Using PBEsol in GPAW, we look for the strain along [0001] under uniaxial stress at which Ba2TaBiO6 (R-3) has a density of 8.12 g/cm³, give or take 0.01 g/cm³. The workflow supports runs at -1, 0, +1 and +2 % and at no other settings.

To begin with, we calculate at +2 % and get 8.02 g/cm³. The value so far is too low. Since stretching a crystal usually lowers its density, the next setting to try is 0 %, which gave 8.08 g/cm³. A straight line through the last two runs reaches the target at about -1.3 %. The nearest available setting is -1 %, which gives 8.12 g/cm³. This is close enough to the target of 8.12 g/cm³, and the search ends after three runs.